Which of 15 films that contain silicon has an ionisation energy of 7.441 eV? A deviation of up to 0.100 eV is accepted. The ionisation energy is computed with PBE in VASP, for one crystal after another. Structure relaxation was done in a separate step with PBEsol. For each candidate, the band gap is already known from earlier calculations. The table shows these values.

```
candidate       crystal structure              film  band gap (eV)
SiGeO4(100)                Pmn2_1             7.0 Å           1.08
TiSiO4(100)                  Cmmm             6.2 Å           3.17
SiGe3(11-20)                 P3m1   7.9 Å, H-capped           1.43
SiGe2Pb(11-20)                R3m             4.2 Å           0.31
Si2Ge3Sn(100)               I-4m2   8.1 Å, H-capped           0.85
SiGe(010)                    Ama2  16.6 Å, H-capped           0.79
SiC(110)              zinc blende   9.2 Å, H-capped           2.02
Si3Ge3SnC(010)                 Cm             3.8 Å           0.66
Si3Ge2(100)                  C2/m   9.8 Å, H-capped           1.02
Si2CN4(010)                P2_1/m             5.5 Å           2.38
Si3Ge2C(11-20)               P3m1             3.6 Å           0.53
ZrSiO4(001)                I4_1/a            10.5 Å           4.19
CdSiN2(11-20)                 R3m             7.8 Å           0.55
Si3Sn(010)                   Fmm2   9.6 Å, H-capped           0.75
Si5Ge(100)                   Imm2   7.7 Å, H-capped           1.19
```

Among films that contain silicon, a larger band gap mostly goes with a higher ionisation energy. The search uses this to choose the next candidate. The search begins with SiC(110), which gives an ionisation energy of 5.105 eV. This result is too low. The next candidate therefore has a larger band gap. It is ZrSiO4(001), with a band gap of 4.19 eV. Its result is 7.400 eV. This crystal meets the tolerance. The search among candidates is complete.